### Selecting one of the films that contain aluminium by its band gap

A band gap of 0.9 eV, within 0.1 eV, is sought among 13 films that contain aluminium. Candidates are calculated one after another with LDA in VASP. Earlier calculations give the mean nearest-neighbour distance of each candidate. The table below lists them.

| candidate | crystal structure | film | mean nearest-neighbour distance (Å) |
|---|---|---|---|
| Al3CoAu(11-20) | P3m1 | 6.1 Å | 2.4216 |
| ZnAl4Pt(100) | I422 | 9.2 Å | 2.5038 |
| LuScAlN3(010) | Imm2 | 9.0 Å | 2.1179 |
| TaAlO4(100) | I-4m2 | 5.7 Å | 1.8368 |
| AlIr(11-20) | R-3m | 5.6 Å | 2.5086 |
| LuScAl2N4(110) | – | 8 Å, Lu at the surface | 2.0416 |
| Al5Cu(001) | – | 13 Å, Al at the surface | 2.6436 |
| AlN(10-10) | wurtzite | 8.0 Å | 1.8130 |
| NaAlSi(100) | P4/nmm | 4.1 Å | 2.5665 |
| GaAl3As4(010) | Cm | 4.0 Å | 2.3821 |
| MgAl2(11-20) | P-3m1 | 7.4 Å | 2.7860 |
| AlInAsP(11-20) | R3m | 8.1 Å | 2.3996 |
| Al2In3AsP4(11-20) | R3m | 4.0 Å | 2.3758 |

In films that contain aluminium, the mean nearest-neighbour distance and the band gap mostly move in opposite directions, as earlier results show. Those with a larger mean nearest-neighbour distance thus tend to have a smaller band gap. This guided the search.

1. The search begins with LuScAlN3(010), which gives 0.4 eV.
2. The result is too low. The next crystal, LuScAl2N4(110), has a smaller mean nearest-neighbour distance of 2.0416 Å. It yields 0.7 eV.
3. The value is too low. The search moves to a smaller mean nearest-neighbour distance. TaAlO4(100), with 1.8368 Å, gives 1.8 eV.

Of the values computed in three runs, the one for LuScAl2N4(110) (0.7 eV) came closest. By those results and the search rule, the wanted crystal should have a mean nearest-neighbour distance between 1.8368 Å and 2.0416 Å. No untried candidate falls there, so the search ends without a result.